Using PET-OMat-S in UPET, we search for the share of As replaced by P that gives Al3SbAs2 (I-4m2) a lattice parameter a of 4.167 Å, within 0.006 Å. The choice is limited to 0, 25, 50, 75 and 100 %, because runs were possible only at these settings.

Starting at 75 % gives a value of 4.082 Å. This lies below the target. To find out which way to go, a second run is made at 100 %, and it gives 4.053 Å. The last two runs give a linear estimate of about 2 %. The nearest setting to this is 0 %, where the result is 4.170 Å. This is within the tolerance, so the search ended after three runs.